Search over 13 crystals that contain antimony for a band gap of 2.82 eV, within 0.10 eV. One LAK calculation per candidate, run in VASP. All geometries come from a prior relaxation with PBE.

The mean atomic mass is already known for every candidate:

| candidate | mean atomic mass (u) |
|---|---|
| MoSb2 (Pnnm) | 113 |
| K2NbSbO6 (Fm-3m) | 39 |
| Ge2BiSbTeSe4 (Cm) | 102 |
| GaIn2Tl2Sb5 (Imm2) | 132 |
| SrHfSb6 (Cm) | 125 |
| InAlSb2 (R3m) | 96 |
| MgIn2SbP (P6_3mc) | 81 |
| VBi2SbO8 (I-4) | 60 |
| Al2InSb3 (P3m1) | 89 |
| GaAlSb2 (R3m) | 85 |
| GaAg3Au3Sb (R3m) | 138 |
| Al3GaSb2As2 (Fmm2) | 68 |
| In5Sb4As (Imm2) | 114 |

Earlier results for crystals that contain antimony show that those with a higher mean atomic mass mostly have a smaller band gap. This guides the choice of the next candidate.

Starting with MoSb2: 0.00 eV. Below target. Next is VBi2SbO8, with a lower mean atomic mass of 60 u: 2.83 eV. VBi2SbO8 meets the target with 2.83 eV.